For SiC (P-6m2), the question is which biaxial strain in the (0001) plane gives a minimum direct gap of 2.403 eV, within 0.020 eV. Calculations with HSE06@PBE, run in GPAW, are used to answer it. The crystal structures were relaxed beforehand with rev-vdW-DF2, a different method from the one used for the values here. For this question, results exist at 0, +1.2, +2.4 and +3.6 % only.

Run one is made at +1.2 %. It gives 2.536 eV. That lies too high. To learn which way the value moves, a second run is made at +2.4 %. It gives 2.409 eV. This is close enough to 2.403 eV to stop, after two runs in total.